### Search over biaxial strain in the (001) plane for the density of In4As3P (P-43m)

Goal: find the biaxial strain in the (001) plane at which the density of In4As3P (P-43m) reaches 5.07 g/cm³, within 0.01 g/cm³. Calculated with PET-OMat-S in UPET. We can compute at 0, +0.8, +1.6 and +2.4 % and at no other settings.

First run at 0 %: 5.15 g/cm³. The result is too high. From physics, stretching a crystal usually lowers its density. So the search goes to +1.6 %. It gives 5.07 g/cm³. This is within the tolerance of the target. The search ends.